Target: a mean nearest-neighbour distance of 2.42 Å, with a tolerance of 0.03 Å. Candidates: 14 crystals that contain silicon. Each is calculated in turn with MACE-MPA-0 in MACE 0.3.16.

For each candidate, the mean atomic mass is known in advance:

```
candidate   structure  mean atomic mass (u)
Co4PtSi10        C2/m                 47.44
ZrHfSiGeO8      I-4m2                 41.54
HfSi2CO8           P3                 31.22
Si5Ge9            R3m                 56.72
W2SiGeO8         P3m1                 49.70
HfZn2SiO6          R3                 43.33
TiSi3O8          Immm                 21.68
TiSi2SnO8        Pmmm                 29.23
SiGe           P6_3mc                 50.36
Nb2MnSi6         C222                 45.47
SiGe5SnC5          Pm                 47.50
CdCoIrSi         P4mm                 97.91
TiCrSi2          Imm2                 39.01
ZrHfSi2O8        Pmmm                 37.82
```

For crystals that contain silicon, earlier results show that the mean nearest-neighbour distance is mostly larger where the mean atomic mass is higher. We let this guide the search.

We start with ZrHfSi2O8. Its mean nearest-neighbour distance comes out as 1.90 Å. Because the result is too low, Si5Ge9 is calculated next. Its mean atomic mass of 56.72 u is higher, and it yields 2.42 Å. That matches the target within the tolerance. This crystal is the one we were looking for.